We look for the biaxial strain in the (0001) plane at which ScGe2SbTe5 (P3m1) has a density of 6.011 g/cm³, within 0.010 g/cm³, using rev-vdW-DF2 in VASP. Keep in mind that runs can be done only at -3, -2, -1 and 0 %.

The first run, at -2 %, gives 6.163 g/cm³. So far the result is too high, and stretching a crystal usually lowers its density. That points to -1 % as the next setting. It gives 6.087 g/cm³.

From the last two runs, a linear estimate places the target at about 0.0 %. At 0 %, the nearest available setting, we obtain 6.013 g/cm³. The run at 0 % gives 6.013 g/cm³, which meets the target of 6.011 g/cm³. This took three runs.